This section looks among 15 crystals of space group P3m1 for one whose band gap lies within 0.100 eV of 2.128 eV. Each candidate was calculated in turn with MGGAC in VASP 6.6.1. All structures had first been relaxed using r2SCAN.

For all candidates the mean atomic mass is known beforehand, as shown here.

```
candidate   mean atomic mass (u)
Sc2AlInN4                     36
GaAl3N4                       26
GaInAs2                       84
ZrZnN2                        46
Al3InN4                       31
V2CoNi2Si4                    43
Al5InP6                       36
Ga6AsPN4                      48
Si3GeC4                       26
Zn3Te2S                       81
Al5InSb6                      82
GaAgTe2                      108
Cd3Te2S                      104
AgGaS2                        60
CoNi2W2Si4                    73
```

Among crystals of space group P3m1, a higher mean atomic mass has mostly gone with a smaller band gap in earlier results. This guided the choice of candidates. I began with GaAl3N4, which gave 4.312 eV. The value was too high. CoNi2W2Si4 has a higher mean atomic mass (73 u) and gave 0.000 eV. I estimated the required mean atomic mass at about 50 u with a straight line through the last two points. Ga6AsPN4, at 48 u, was the closest match left and gave 0.000 eV. To bring the value up, I chose Al3InN4, whose mean atomic mass is lower at 31 u. Its result was 2.032 eV. With this result inside the tolerance, this crystal is the one sought, found after four runs.